This part of the report searches for the thickness of a film with (0001) faces that gives Li2MnO2 (P-3m1) a mean nearest-neighbour distance of 2.0313 Å, within 0.0005 Å, based on calculations with rigid-ion Morse in LAMMPS. Only the settings 5.2, 10.5, 15.7 and 20.9 Å were available for the runs.

The search begins at 20.9 Å, where the result is 2.0344 Å. Run one used an end setting and came out too high. That leaves settings on one side only. Next is 10.5 Å, which gives 2.0312 Å. That is within the tolerance, so this run concluded the search.